**YCd (CsCl type): search over share of Y replaced by Lu for a target lattice parameter a**

Task: find the share of Y replaced by Lu at which the lattice parameter a of YCd (CsCl type) reached 5.18 Å, within 0.01 Å. Calculations were run with PBEsol in VASP. Settings available for the runs: 0, 33.3, 66.7 and 100 %. Nothing in between could be run.

First run at 100 %: 5.11 Å.

The first run had used a setting at one end of the range, and its result was too low. Only settings on one side were left, so 33.3 % came next. It gave 5.18 Å. The result lay within the tolerance, so the search stopped there.